**Reaching a target c-axis product of resistivity and mean free path in Ta (bcc) by adjusting the biaxial strain in the (001) plane**

This section asks what biaxial strain in the (001) plane brings the c-axis product of resistivity and mean free path of Ta (bcc) to 4.212 ×10⁻¹⁶ Ω m². A tolerance of 0.010 ×10⁻¹⁶ Ω m² applies, and the calculations use PBE in FLEUR. All calculations start from structures that had been relaxed with PBEsol. No settings other than -1, -0.5, +0.5 and +1 % can be run.

The search begins at +0.5 %, which yields 4.099 ×10⁻¹⁶ Ω m². Since the value is too low and one run gives no trend, a further run follows at -0.5 %. It gives 4.207 ×10⁻¹⁶ Ω m². This meets the target of 4.212 ×10⁻¹⁶ Ω m² within the tolerance. Two runs were needed in total.